**Searching crystals that contain lithium for the desired density**

The aim here is to find which of 12 crystals that contain lithium has a density of 5.08 g/cm³ within 0.20 g/cm³, calculating the density with PET-OMAD-S in UPET 0.3.1 for one candidate at a time.

The mean atomic mass, already known for each candidate, is listed in the following table.

<table>
<tr><th>candidate</th><th>structure</th><th>mean atomic mass (u)</th></tr>
<tr><td>CaLi2GeO4</td><td>I-42m</td><td>23.8</td></tr>
<tr><td>CaLiAlF6</td><td>P312</td><td>20.9</td></tr>
<tr><td>Li2MoSnO6</td><td>R-3</td><td>32.5</td></tr>
<tr><td>Li2InRh</td><td>F-43m</td><td>57.9</td></tr>
<tr><td>Li2InAg</td><td>Heusler</td><td>59.1</td></tr>
<tr><td>Li7BiO6</td><td>R3</td><td>25.3</td></tr>
<tr><td>LiI</td><td>NiAs type</td><td>66.9</td></tr>
<tr><td>Li8GeO6</td><td>P6_3cm</td><td>14.9</td></tr>
<tr><td>LiCdAg2</td><td>Heusler</td><td>83.8</td></tr>
<tr><td>LiAlSi</td><td>half-Heusler</td><td>20.7</td></tr>
<tr><td>Li8TiO6</td><td>R-3</td><td>13.3</td></tr>
<tr><td>Li3Zn</td><td>Fm-3m</td><td>21.5</td></tr>
</table>

Earlier results for crystals that contain lithium show that those with a higher mean atomic mass mostly have a higher density, and this guided the choice of candidates.

The first calculation, for LiCdAg2, gives a density of 8.23 g/cm³. Since the result lies above the target, the next candidate has a lower mean atomic mass. It is Li2InRh, at 57.9 u, and it gives 6.37 g/cm³. A linear estimate based on the last two results suggests a mean atomic mass of about 39.9 u. The nearest remaining candidate is Li2MoSnO6, at 32.5 u, with a result of 5.13 g/cm³. That matches 5.08 g/cm³ within the tolerance, so this crystal is the one being looked for.